Finding the pressure at which BN (zinc blende) reaches a set minimum direct gap

Using WC in GPAW, runs at several settings of pressure are made until the minimum direct gap of BN (zinc blende) lies within 0.020 eV of 8.981 eV. Runs can be done only at 0, 4, 8 and 16 GPa.

The first run, at 0 GPa, gives 8.845 eV. Result of the first run: too low, at an extreme setting. That leaves the settings on one side only. Next: 4 GPa, which gives 8.893 eV. From the last two runs, a linear estimate gives about 11.3 GPa. Of the settings available, 8 GPa is nearest: 8.940 eV. The value moved toward the target without reaching it. Going further, to 16 GPa, gives 9.027 eV. Neither 8 GPa nor 16 GPa gives a result within the tolerance, although the target of 8.981 eV lies between them and no setting exists in between. The nearer one is 8 GPa, which gives 8.940 eV. Interpolating linearly, the target would be reached at about 11.8 GPa.

Below is a summary of all runs, kept in the order in which they were performed.

| pressure (GPa) | minimum direct gap (eV) |
|---|---|
| 0 | 8.845 |
| 4 | 8.893 |
| 8 | 8.940 |
| 16 | 9.027 |